We search 12 films with (010) faces that contain silicon for a work function of 4.68 eV, within 0.07 eV. Each candidate is calculated in turn with PBE in VASP.

For each candidate, the mean nearest-neighbour distance is known from earlier work. The table collects these results.

| candidate | crystal structure | film | mean nearest-neighbour distance (Å) |
|---|---|---|---|
| Ti2NiPtSi2(010) | Pmc2_1 | 7.2 Å | 2.43 |
| NiSi(010) | Pnma | 6.8 Å | 2.27 |
| HfTaSi(010) | Amm2 | 7.1 Å | 2.67 |
| ZrTiSi4(010) | Amm2 | 7.2 Å | 2.50 |
| TiVSi4(010) | Amm2 | 7.0 Å | 2.45 |
| Ca2AgSi(010) | Amm2 | 3.9 Å | 2.77 |
| TiPtSi2(010) | – | 13 Å, Pt at the surface | 2.49 |
| TiNbSi2(010) | Immm | 9.1 Å | 2.59 |
| W3Si5Ge(010) | Fmm2 | 6.9 Å | 2.53 |
| LaSi(010) | Pnma | 10.0 Å | 2.78 |
| NiIrSi2(010) | Pmc2_1 | 17.9 Å | 2.33 |
| ZrHfSi2(010) | P2_1/m | 5.7 Å | 2.55 |

Earlier work on films with (010) faces that contain silicon shows a trend. A larger mean nearest-neighbour distance mostly comes with a smaller work function. The next candidate is chosen with this in mind.

1. First comes ZrHfSi2(010). Its result is 3.76 eV.
2. Too low. The next candidate should have a smaller mean nearest-neighbour distance. NiIrSi2(010), at 2.33 Å, gives 4.67 eV.

This is the crystal that was sought.